The aim is to find, among 12 crystals of two elements, one whose band gap is 1.927 eV to within 0.200 eV. Each candidate is calculated in turn with HISS+SOC, using the unnamed plane-wave code.

We already have the mean nearest-neighbour distance for all candidates from earlier calculations. Here they are:

| candidate | structure | mean nearest-neighbour distance (Å) |
|---|---|---|
| AuBi | NiAs type | 2.89 |
| SrO | rock salt | 2.57 |
| TiS2 | Pca2_1 | 2.36 |
| ZrTe | NiAs type | 2.91 |
| SnS2 | Pbcn | 2.49 |
| GeSe2 | I-42d | 2.35 |
| AuSi | NiAs type | 2.61 |
| BaO | P6_3/mmc | 2.61 |
| VMo7 | P4/mmm | 2.69 |
| ZrS2 | Pca2_1 | 2.54 |
| CdO | wurtzite | 2.18 |
| AuPb | NiAs type | 2.88 |

For crystals of two elements, earlier calculations suggest that the mean nearest-neighbour distance and the band gap tend to move in opposite directions: a larger mean nearest-neighbour distance mostly means a smaller band gap. That guides which candidate to try. We start with GeSe2, which gives a band gap of 2.948 eV. The result is too high, so the next mean nearest-neighbour distance should be larger. ZrS2 has 2.54 Å. It gives 2.096 eV. So this is the one, and no further candidates need checking.